At which pressure does the lattice parameter a of Cs2TeCl6 (Fm-3m) come to 10.1705 Å, within 0.0300 Å? We answer this with PBEsol calculations in VASP 6.6.1. The workflow supports runs at 0, 1, 2 and 3 GPa and at no other settings.

The first run, at 0 GPa, gives 10.4268 Å. The value so far is too high. Since pressure usually shortens the lattice parameters, the next setting to try is 1 GPa, which gave 10.1866 Å. That is inside the tolerance for a target of 10.1705 Å, so we stop after two runs.